# Setting the pressure for a given volume per atom of VMoP2I2 (P-6m2)

The question is at which pressure the volume per atom of VMoP2I2 (P-6m2) reaches 23.09 Å³, within 0.05 Å³. It is answered by rev-vdW-DF2 calculations in VASP 6.6.1. Runs can be performed at the following settings only: 0, 0.5, 1 and 1.5 GPa.

The search is started at 1.5 GPa, where 22.80 Å³ results.

Because pressure lowers the volume per atom, a value that is too low indicates on which side the next setting should lie. The setting 0.5 GPa was taken and yielded 23.46 Å³.

The last two runs are joined by a straight line, which meets the target at about 1.06 GPa. The nearest setting, 1 GPa, gives 23.12 Å³.

The result lies close enough to the target, and no further runs are needed. In total, three runs were made.